### Tuning the maximum zone-centre phonon frequency without LO shift of Si3Ge4Sn (P-43m) by biaxial strain in the (001) plane

Calculations with MACE-MPA-0 in MACE are used to find the biaxial strain in the (001) plane at which Si3Ge4Sn (P-43m) attains a maximum zone-centre phonon frequency without LO shift of 307.83 cm⁻¹, to within 1.00 cm⁻¹. Calculations are available only at the settings -2, -1, 0, +1 and +2 %.

Starting at 0 %, the calculation returns 299.64 cm⁻¹. The result lies below the target. Since one run alone does not indicate the direction, a second run follows at +2 %, giving 290.42 cm⁻¹.

The last two runs, joined by a straight line, point to roughly −1.8 %. At −2 %, the closest setting that can be used, the result is 315.63 cm⁻¹. A linear estimate from the last two results places the target near −0.8 %. The closest setting available, −1 %, yields 307.56 cm⁻¹. The target of 307.83 cm⁻¹ is thereby met within the tolerance, and the search ends after four runs.